The question addressed was at which biaxial strain in the (001) plane the strain normal to the plane of GeC7 (P-43m) attains -0.453 %, within 0.040 %. It was answered by PBEsol calculations performed with the unnamed code. Runs are available at -1, -0.5, +0.5 and +1 % only.

A first calculation was made at +0.5 %, yielding -0.217 %.

So far the result is too high. It is known that a crystal that is stretched in a plane usually gets thinner across it. Accordingly, +1 % is chosen as the next setting, and -0.433 % is obtained.

This lies within the tolerance, and the search is ended.